Problem: at which share of In replaced by Al does the density of InN (wurtzite) reach 5.431 g/cm³, to within 0.200 g/cm³? We answer this with PBE calculations in VASP. Keep in mind that calculations are available only at 0, 33.3, 50, 83.3 and 100 %, so the answer has to be one of these settings.

The calculation at 33.3 % comes out at 5.914 g/cm³. The value is above the target. With only one point we cannot yet tell the direction, so we try 50 %, which gives 5.397 g/cm³. The target is met within the tolerance, and the search is complete.